The volume per atom of Ba4BiSb (I4mm) as a function of biaxial strain in the (001) plane

We determine the biaxial strain in the (001) plane at which the volume per atom of Ba4BiSb (I4mm) reaches 42.656 Å³, within 0.080 Å³, using PET-MAD-S 1.6 calculations in UPET. Calculations are available only at -2.4, -1.6, -0.8 and 0 %.

A first run at 0 % returns 43.690 Å³. The value so far is too high. Since stretching a crystal usually gives it more volume, the next run used -1.6 %, which gave 42.613 Å³.

With this, the search for 42.656 Å³ is complete after two runs. Between the runs, interpolation gives about -1.536 % for a value of exactly 42.656 Å³.